## The band gap of crystals of two elements: looking for a match

Calculations with TPSS in Quantum ESPRESSO 7.5 are used to identify which of 11 crystals of two elements reaches a band gap of 3.280 eV, within 0.200 eV. The candidates are treated one at a time. The geometries were not optimised in these calculations but taken from an earlier relaxation with PBEsol. Each candidate's mean atomic mass is known from the outset and appears in the table below.

| candidate | mean atomic mass (u) |
|---|---|
| LiBr (CsCl type) | 43 |
| RbW (CsCl type) | 135 |
| CdS (zinc blende) | 72 |
| Al2O3 (R-3) | 20 |
| NbMo3 (Cmmm) | 95 |
| CdS (rock salt) | 72 |
| Re7Mo3 (P3m1) | 159 |
| HfN (rock salt) | 96 |
| HfO2 (rutile) | 70 |
| CdS (wurtzite) | 72 |
| Si7C5 (P3m1) | 21 |

For crystals of two elements, earlier work suggests a general tendency: where the mean atomic mass is higher, the band gap is mostly smaller. The search makes use of this. The search starts with CdS (zinc blende), which gives 1.328 eV. With the value below the target, LiBr is chosen for its lower mean atomic mass of 43 u. Its result is 3.289 eV. With this value close to 3.280 eV, the search has found its crystal after two runs.